Among 8 crystals that contain arsenic, we look for a minimum direct gap of 2.01 eV, within 0.10 eV. One candidate at a time, r2SCAN0 calculations in VASP 6.6.1 give the minimum direct gap. All structures come from a prior relaxation with r2SCAN. We start from the mean atomic mass, already known for all candidates:

| candidate | structure | mean atomic mass (u) |
|---|---|---|
| Al5Sb2As2P | R3m | 55.9 |
| AlGaInAs3 | P3m1 | 72.7 |
| Ga4SbAs2P | P-42m | 72.7 |
| KAs4BrO6 | P6/mmm | 42.9 |
| Al3AsPN | Imm2 | 33.5 |
| Al4AsP3 | Amm2 | 34.5 |
| Al4SbAs2P | P-42m | 51.3 |
| KAs4IO6 | P6/mmm | 46.8 |

The choice of candidates follows earlier results for crystals that contain arsenic, in which those with a higher mean atomic mass mostly show a smaller minimum direct gap.

1. We begin with Al4AsP3 and obtain a minimum direct gap of 3.02 eV.
2. Too high, so we pick KAs4BrO6, with a higher mean atomic mass of 42.9 u, and get 5.62 eV.
3. For KAs4BrO6, the value goes the wrong way, which shows that the mean atomic mass is not all that counts. Since the value is too high, we try AlGaInAs3, which has a higher mean atomic mass (72.7 u). It gives 1.92 eV.

This is the crystal we look for, and no further candidates are needed.